Search over biaxial strain in the (001) plane for a chosen band gap of GaInP2 (P-4m2)

For GaInP2 (P-4m2), the biaxial strain in the (001) plane is varied until the band gap reaches 0.86 eV within 0.01 eV. Each run is a PBEsol calculation in VASP. The data set covers -2.4, -1.2, 0, +1.2 and +2.4 % and no intermediate settings.

First, at +2.4 %: 0.80 eV.

With the first run at an extreme setting and a result below the target, there is no room to go further out. The search continues with 0 % and obtains 0.91 eV.

A straight line through the last two runs reaches the target at about +1.1 %. The nearest available setting is +1.2 %, which gives 0.86 eV.

Since this lies within the tolerance of the target, no further runs are needed.